**Picking one crystal from crystals that contain boron by its mean nearest-neighbour distance**

Target: a mean nearest-neighbour distance of 2.083 Å, within 0.020 Å, among 11 crystals that contain boron. Calculations run one candidate at a time, with LDA in VASP.

The table gives the mean atomic mass of each candidate, known in advance.

| candidate | mean atomic mass (u) |
|---|---|
| Lu2FeNi3B4C2 (C222) | 54.1 |
| AlBPN (R3m) | 20.7 |
| AlGaBSb3 (Imm2) | 78.8 |
| B3SbP2 (Imm2) | 36.0 |
| In2B2As3P (R3m) | 63.4 |
| MnAu3B2C2 (P-6m2) | 86.4 |
| BP (P6_3/mmc) | 20.9 |
| Mo2BC (R-3m) | 53.7 |
| InB2Sb2As (I-4m2) | 75.8 |
| BN (wurtzite) | 12.4 |
| Fe2B (I4/mcm) | 40.8 |

For crystals that contain boron, earlier calculations found a larger mean nearest-neighbour distance mostly where the mean atomic mass is higher. The next candidate is picked on that basis. The first candidate is InB2Sb2As. Its mean nearest-neighbour distance comes out as 2.324 Å. That is too high, so the next candidate should have a lower mean atomic mass: Mo2BC, with 53.7 u, which gives 2.156 Å. A linear estimate from the last two results points to a mean atomic mass near 44.1 u. The closest remaining candidate is Fe2B, at 40.8 u, which gives 2.081 Å. The search ends here, with this crystal as the answer.